The task is to find which of 9 crystals that contain hafnium has a minimum direct gap of 2.630 eV, within 0.200 eV. We calculate the minimum direct gap for one candidate at a time with PBEsol in Quantum ESPRESSO. The table below lists the volume per atom of each candidate, taken from earlier calculations.

```
candidate   structure  volume per atom (Å³)
Hf2SiGeO8       I-4m2                11.189
Hf2In2O7         C2/m                14.920
HfTiSi2O8        Immm                 9.642
ZrHfSi2O8       P-4m2                11.251
Sr2HfGeO6       Fm-3m                12.175
SrHf2PbSe6       Amm2                26.364
HfZnAu2S4       I-42m                21.736
BaSc2HfO6       I-42m                12.637
HfTiS4          P-4m2                18.644
```

Within crystals that contain hafnium, earlier results link the two properties. Crystals with a larger volume per atom mostly have a smaller minimum direct gap, and we pick the next candidate with this in mind.

1. We start with Hf2SiGeO8, which gives 4.829 eV.
2. To bring the result down, we choose HfTiS4, whose volume per atom of 18.644 Å³ is larger. Its result is 0.305 eV.
3. Drawing a straight line through the last two points, we expect the target near a volume per atom of 14.813 Å³. We pick Hf2In2O7 (14.920 Å³), the nearest remaining, and get 2.617 eV.

This crystal meets the target of 2.630 eV within the tolerance, so we stop after three runs.